# Band gap among crystals that contain cadmium

Among 14 crystals that contain cadmium, the target is a band gap of 0.22 eV to within 0.03 eV. Calculations use PBE in Quantum ESPRESSO and treat one candidate at a time. Earlier calculations give the formation energy of each candidate, listed below.

```json
[
  {"candidate": "Mg3Cd3P4", "structure": "P-42m", "formation energy (eV/atom)": -0.1898},
  {"candidate": "Cd2BiPTe6", "structure": "P31m", "formation energy (eV/atom)": -0.0432},
  {"candidate": "MgZnCd2S4", "structure": "Pmmm", "formation energy (eV/atom)": -0.6959},
  {"candidate": "MgCd4Se5", "structure": "R3m", "formation energy (eV/atom)": -0.7419},
  {"candidate": "CdNi3C", "structure": "Pm-3m", "formation energy (eV/atom)": -0.0227},
  {"candidate": "CdAu2Ru2Ge", "structure": "P-6m2", "formation energy (eV/atom)": 0.2743},
  {"candidate": "ZnCd3Te4", "structure": "P-43m", "formation energy (eV/atom)": -0.4464},
  {"candidate": "Cd3Hg2Te5", "structure": "R3m", "formation energy (eV/atom)": -0.3406},
  {"candidate": "BaSrCd2", "structure": "Heusler", "formation energy (eV/atom)": -0.3332},
  {"candidate": "Zn3Cd3Te4Se2", "structure": "P3m1", "formation energy (eV/atom)": -0.4844},
  {"candidate": "Mg3ZnCd2O6", "structure": "Cm", "formation energy (eV/atom)": -1.8597},
  {"candidate": "Mn2CdTe3", "structure": "P-6m2", "formation energy (eV/atom)": -0.1748},
  {"candidate": "ZnCdHgS3", "structure": "P3m1", "formation energy (eV/atom)": -0.5154},
  {"candidate": "CaZnCd2O4", "structure": "P3m1", "formation energy (eV/atom)": -1.5149}
]
```

Within crystals that contain cadmium, earlier results link a higher formation energy to a smaller band gap in most cases. Candidates are chosen with this in mind. First, CdAu2Ru2Ge is calculated. Its band gap is 0.00 eV. Below target, so the search moves to CdNi3C, with a lower formation energy (-0.0227 eV/atom), and obtains 0.00 eV. That is too low, so a crystal with a lower formation energy comes next: Cd3Hg2Te5, with a formation energy of -0.3406 eV/atom. It gives 0.00 eV. The result falls short of the target. Moving to a lower formation energy, we take MgZnCd2S4 (-0.6959 eV/atom), which gives 0.21 eV. This value matches the target of 0.22 eV within the tolerance, so the search ends with this crystal.